Using LAMMPS 22 Jul 2025 and rigid-ion Morse, we look for the strain along [100] under uniaxial stress at which the calculated volume per atom of SnO2 (rutile) equals 12.033 Å³, allowing a deviation of 0.007 Å³. The set of possible settings is fixed: runs can be made at -2, -1, 0, +1 and +2 %, but not at any other value.

The first calculation, at 0 %, yields 11.966 Å³.

Since the value is too low and stretching a crystal usually gives it more volume, there is no need to test settings on the other side. The next run, at +1 %, produces 12.002 Å³.

A straight line through the last two runs reaches the target at about +1.9 %. The nearest available setting is +2 %, and it gives 12.038 Å³.

This lies within the tolerance of the target, so the search ends here.